My aim was to find the shear strain between [100] and [010] for which the band gap of Si7Ge (Pmm2) comes to 0.93 eV with an accuracy of 0.02 eV. I did this with HSE06 in VASP. All structures were taken from an earlier relaxation with PBEsol. The settings available to me were 0, +1.5, +3 and +4.5 %, and no others.

The first calculation was at +1.5 %, and the result was 1.06 eV. With the value too high and only one point so far, I needed a second run to see the trend. At +4.5 % I got 0.80 eV. A linear estimate from the last two runs put the target at about +3.0 %. I could not use that value exactly, so I ran +3 % instead and obtained 0.93 eV. Because this result is within the tolerance of the target, I did not need any further runs.

I have collected every run in the following table, keeping the order in which they were done.

| strain (%) | band gap (eV) |
|---|---|
| 1.5 | 1.06 |
| 4.5 | 0.80 |
| 3 | 0.93 |